The task is to find the biaxial strain in the (0001) plane at which GaAlN2 (R-3m) has a minimum optical phonon frequency of 202.93 cm⁻¹, give or take 2.00 cm⁻¹. We use PBEsol in VASP and try one setting after another. Only -2, -1, 0, +1 and +2 % are available as settings for the runs, and any answer must be chosen from among them.

The first run is made at +1 % and gives a value of 186.69 cm⁻¹. That lies below the target, and one run alone cannot tell us the direction. A second run at 0 % gives 194.60 cm⁻¹.

Using a straight line through the last two points, we estimate that the target lies at about −1.1 %. The run at −1 %, the nearest available setting, yields 201.94 cm⁻¹. That result is close enough to the target, 202.93 cm⁻¹, and the search ends after three runs.

For reference, here are all of these runs again, in the order they were made.

| strain (%) | min. optical phonon at Γ (cm⁻¹) |
|---|---|
| 1 | 186.69 |
| 0 | 194.60 |
| −1 | 201.94 |